Control of the volume per atom of CsPbBr3 (cubic perovskite) by share of Cs replaced by Rb

Using VASP with r2SCAN, we search for the share of Cs replaced by Rb that brings the volume per atom of CsPbBr3 (cubic perovskite) to 41.761 Å³ within 0.020 Å³. The accessible settings are restricted to 0, 25, 50, 75 and 100 %.

Starting at 0 % gives 41.845 Å³. An end setting was tried first, and its result exceeded the target. Settings on one side are left, so 50 % is run next, yielding 41.660 Å³. A linear estimate from the last two runs points to about 23 %. We run the nearest setting, 25 %, and obtain 41.748 Å³. This is within tolerance of the target, and no further runs are needed.